### LiZnP (half-Heusler): finding the pressure that gives a chosen minimum direct gap

For LiZnP (half-Heusler), the minimum direct gap depends on the pressure. Runs with PBEsol in VASP are used to find where it equals 2.16 eV, within 0.04 eV. The available runs are limited to 0, 4, 8 and 12 GPa.

We begin at 12 GPa. The result is 2.39 eV. With the first run at the edge of the range and its value too high, one side of the range is closed. The next run is at 8 GPa. Its value is 2.18 eV. With this result the target is met within the tolerance. In total the search took two runs.